The task is to determine the biaxial strain in the (11-20) plane at which the density of NaLiNb2O6 (R3) reaches 4.196 g/cm³, within 0.010 g/cm³. This is addressed by calculations with PET-OMat-S in UPET. Only the following settings can be evaluated: -2, -1, 0, +1 and +2 %.

The search begins at +1 %, which gives 4.262 g/cm³.

With the result too high, the next setting is chosen on the side indicated by physics: stretching a crystal usually lowers its density. The run at +2 % returns 4.195 g/cm³.

This satisfies the tolerance, and the search is concluded.